This search goes through 8 crystals that contain sulfur until one reaches an effective hole mass of 0.59 mₑ within 0.02 mₑ. Calculations use r2SCAN in the unnamed plane-wave code, one candidate at a time. Structure relaxation was done earlier, with PBE+D3(BJ).

Earlier calculations give the following values of minimum direct gap for the candidates.

| candidate | minimum direct gap (eV) |
|---|---|
| Al2SeS (P-6m2) | 2.71 |
| WS2 (P6_3/mmc) | 1.96 |
| Mo3Se2S4 (Cm) | 1.23 |
| TiSn2Se3S3 (P3m1) | 0.55 |
| WSeS (P-6m2) | 1.64 |
| In2SeS (P-6m2) | 0.91 |
| In2SeS (P-3m1) | 0.98 |
| Hf2Se3S (C2/m) | 0.70 |

For crystals that contain sulfur, earlier results link a larger minimum direct gap to a larger effective hole mass in most cases. This trend guides which candidate is tried next.

The search begins with In2SeS (P-3m1), whose effective hole mass is 0.26 mₑ. Since the value is too low, we choose WS2, whose minimum direct gap is larger at 1.96 eV. The result is 0.60 mₑ. This crystal matches the target of 0.59 mₑ, and the search ends after two runs.